Finding the strain along [1-100] under uniaxial stress that gives NiPtTe2 (P-3m1) its target volume per atom

The question for NiPtTe2 (P-3m1) is at which strain along [1-100] under uniaxial stress its volume per atom reaches 20.406 Å³, within 0.007 Å³. We are answering it with PET-OMat-S calculations in UPET. Runs are only possible at -1.5, -0.75, 0, +0.75 and +1.5 %.

At 0 %, the starting point, the result is 20.362 Å³. Our current value is too low, and stretching a crystal usually gives it more volume. That tells us which side to search, so the next setting was +1.5 %, giving 20.440 Å³.

A straight line through the last two runs reaches the target at about +0.85 %. The nearest setting we can use is +0.75 %, which gives 20.402 Å³. With that inside the tolerance, we can stop. The search used three runs altogether.